Screening crystals of space group Pmmm for a wanted value of volume per atom

I search 14 crystals of space group Pmmm for a volume per atom of 15.33 Å³, allowing 0.30 Å³. One candidate at a time, I compute the volume per atom with PBEsol in Quantum ESPRESSO 7.5.

Below is the mean atomic mass of every candidate, known before the search.

| candidate | mean atomic mass (u) |
|---|---|
| TiAl2W | 71.4 |
| Hf2GaRh | 132.4 |
| MnFeNi2 | 57.0 |
| Sc2AlInN4 | 36.0 |
| MgTiB4 | 19.2 |
| Co2NiPt | 92.9 |
| CdFeTeO | 78.0 |
| Al4CoNi2Ir | 59.6 |
| BaCaTiNbO6 | 41.4 |
| MgScB4 | 18.8 |
| YScB4 | 29.5 |
| Ta3NbC4 | 85.5 |
| Ti2Nb2PdSi3 | 59.0 |
| SrCaZrPtO6 | 51.0 |

In earlier results for crystals of space group Pmmm, the volume per atom is mostly larger when the mean atomic mass is higher. This tells me which candidate to try.

I begin with SrCaZrPtO6 and get a volume per atom of 13.00 Å³. The result is below the target. Next I try CdFeTeO, whose mean atomic mass is higher (78.0 u), and obtain 18.03 Å³. A linear estimate from the last two results gives a mean atomic mass of about 63.5 u. The closest remaining candidate is Al4CoNi2Ir (59.6 u), which yields 12.08 Å³. The straight line through the last two results crosses the target at a mean atomic mass of about 69.7 u. I therefore calculate TiAl2W (71.4 u), which gives 15.26 Å³. That matches the target of 15.33 Å³ within the tolerance, so I stop here.